The task is to find a biaxial strain in the (110) plane for CaF2 (fluorite). At that biaxial strain in the (110) plane, the in-plane stress should be 3.5 GPa, within 0.4 GPa. Calculations with LDA in CP2K answer this. The settings at which a calculation may be performed are restricted to -3, -1.5, +1.5 and +3 %.

Start at +1.5 %. The result is 2.4 GPa. So far the result was too low. It is known that more stretching needs more tensile stress. That pointed to +3 % as the next setting. The run gave 4.5 GPa. No setting meets the target of 3.5 GPa. The target lies between the results for +1.5 % and +3 %. These two settings are neighbours. Neither result is within the tolerance. The closest is +3 %, at 4.5 GPa. A straight line between the two results reaches 3.5 GPa at about +2.3 %.